At which biaxial strain in the (010) plane does the density of BiPO4 (Cmcm) come to 6.139 g/cm³, within 0.010 g/cm³? Calculations with PBEsol in SIESTA are used to answer this. The available settings were limited to 0, +0.75, +1.5 and +2.25 %.

The first run, at 0 %, gives 6.278 g/cm³. With the value too high, the choice of the next setting follows from the fact that stretching a crystal usually lowers its density. It is +1.5 %, with a result of 6.141 g/cm³. With this value inside the tolerance, the search stops after two runs.